Our target is a shear modulus of 35 GPa, within 2 GPa, among 8 crystals that contain indium. The shear modulus is calculated one crystal at a time with PBEsol in VASP.

Earlier calculations give us the formation energy of every candidate, listed below.

| candidate | formation energy (eV/atom) |
|---|---|
| CuInS2 (R-3m) | -0.365 |
| In3P2N (I-4m2) | -0.026 |
| ScAl2InS6 (R3) | -1.145 |
| Al3InAs2P2 (Pm) | -0.415 |
| In2CdSnAs3P (Cm) | -0.139 |
| ScInPd2 (Heusler) | -0.851 |
| InAlN2 (P-4m2) | -0.705 |
| YScIn2N4 (C2/m) | -0.901 |

Earlier results give a guide for crystals that contain indium: when the formation energy is higher, the shear modulus is mostly lower. Our first calculation, for InAlN2, gives 79 GPa. Too high, so we move to a higher formation energy and try In3P2N (-0.026 eV/atom), which gives 34 GPa. This is the crystal we were looking for, found after two runs.